The aim is to identify one of 10 crystals of space group Cmmm with a density of 15.632 g/cm³, accurate to 0.400 g/cm³, and PBEsol calculations in VASP 6.6.1 are carried out candidate by candidate.

The following table records the mean atomic mass, already known for every candidate.

```
candidate   mean atomic mass (u)
LaZnPt4                    164.1
CoRu                        80.0
Hf2W                       180.3
Cr4CN3                      32.8
In4TeSeO4                   73.0
Hf2NbN3                     82.0
HfV3N4                      48.4
AlIn                        70.9
CdAuSi8                     53.4
ZrTi2TaSi4                  60.0
```

Since earlier results for crystals of space group Cmmm show that those with a higher mean atomic mass mostly have a higher density, the mean atomic mass of each candidate offered a guide to where its density would lie. CdAuSi8 is taken as the first candidate and yields 4.936 g/cm³. Since the target is undershot, the next candidate is Hf2W, whose mean atomic mass is higher at 180.3 u, and it returns 15.802 g/cm³. The crystal thus satisfies the requirement, and the search concluded after two runs.